## Finding the biaxial strain in the (10-10) plane that gives InAs (wurtzite) a chosen mean nearest-neighbour distance

This search looks for the biaxial strain in the (10-10) plane that gives InAs (wurtzite) a mean nearest-neighbour distance of 2.6181 Å. The tolerance is 0.0008 Å. Each run uses LDA in VASP. The search is limited to -0.8, 0, +0.8 and +1.6 %. Runs cannot be made at any other setting.

The opening run uses 0 %. It yields 2.6115 Å.
So far the result is too low. Since stretching a crystal usually moves its atoms apart, the search moves to +0.8 %. That run gives 2.6148 Å.
A linear estimate from the last two runs points to about +1.60 %. The closest setting that can be used is +1.6 %. The result there is 2.6179 Å.
The target is met. The search ends here, after three runs.